For Lu (hcp), we look for the pressure at which the lattice parameter c comes to 5.323 Å, allowing 0.003 Å either way. We use PBE+D3 in CP2K for each calculation. The available settings are 0, 0.5, 1 and 1.5 GPa, and runs can only be done at these values.

We start at 0 GPa and get 5.358 Å. Our result is too high, so we need to move the setting. We know that pressure usually shortens the lattice parameters. That points us to 1 GPa, which gives 5.322 Å. This is close enough to 5.323 Å: 1 GPa gives 5.322 Å. In total, we made two runs.